### Matching a wanted band gap within crystals that contain indium

Target: a band gap of 0.678 eV within 0.060 eV, among 10 crystals that contain indium. Each candidate is calculated in turn with r2SCAN in VASP 6.6.1. All calculations use structures relaxed earlier with PBEsol. Already known for all candidates is the mean atomic mass:

\begin{tabular}{lrr}
\hline
candidate & structure & mean atomic mass (u) \\
\hline
In2AsN & P3m1 & 80 \\
MnIn2AgSe2S2 & Fmm2 & 77 \\
CuInS2 & I-42d & 61 \\
Sc2AlInN4 & R3m & 36 \\
InCuO3 & R3m & 45 \\
Sc3InC & Pm-3m & 52 \\
Ga3In2TlSb6 & Pmm2 & 114 \\
Ga3In2N5 & R-3m & 51 \\
AlIn6As3P4 & R3m & 76 \\
Ga2InP3 & P3m1 & 58 \\
\hline
\end{tabular}

Among crystals that contain indium, those with a higher mean atomic mass have mostly had a smaller band gap in earlier results, and the choice of candidates follows this.

The first candidate is Sc2AlInN4, with a band gap of 1.470 eV.

Too high. Next is Ga2InP3, whose mean atomic mass is higher at 58 u, giving 1.457 eV.

To bring the value down, In2AsN with a higher mean atomic mass (80 u) is calculated next: 0.000 eV.

A straight line through the last two results puts the target at a mean atomic mass of about 70 u. Of those left, AlIn6As3P4 comes nearest (76 u) and gives 0.696 eV.

With the result inside the tolerance of the target, this crystal is the one sought. The search took four runs.